## Searching crystals of space group Imm2 that contain oxygen for a wanted volume per atom

The question is which of 11 crystals of space group Imm2 that contain oxygen has a volume per atom of 12.3 Å³, within 0.2 Å³. It is answered by calculating the volume per atom of the candidates one by one, with PBE in SIESTA.

The mean atomic mass of each candidate is already known and is listed in the following table.

| candidate | mean atomic mass (u) |
|---|---|
| TiTa2CrO8 | 49 |
| MgZn4O5 | 37 |
| Mg2Zn2SiSnO8 | 32 |
| K2TaNbO6 | 45 |
| Mg2Zn3O5 | 32 |
| Hf3SiO4 | 78 |
| ScPb2BiO6 | 76 |
| Na2Bi2SO3 | 68 |
| Ti3SiO4 | 29 |
| Zr3SiO4 | 46 |
| Sr2ScBiO6 | 53 |

For crystals of space group Imm2 that contain oxygen, the mean atomic mass and the volume per atom have mostly risen together in earlier results: a higher mean atomic mass went with a larger volume per atom. The next candidate is chosen on this basis.

The search is started with Hf3SiO4. Its volume per atom comes out as 12.8 Å³. The result lies above the target. For this reason ScPb2BiO6 is taken next, as its mean atomic mass is lower (76 u). A value of 15.4 Å³ is obtained. With ScPb2BiO6, the search has moved away from the target, contrary to the rule of thumb. Mean atomic mass is thus only a rough guide, and further candidates are tried. A lower mean atomic mass should bring the value down, so Sr2ScBiO6 is chosen, with 53 u. Its result is 14.7 Å³. This result is too high, so a crystal with a lower mean atomic mass is chosen next: MgZn4O5, whose mean atomic mass is 37 u. It gives 12.3 Å³. With this crystal the target is reached, so no further candidates need to be calculated.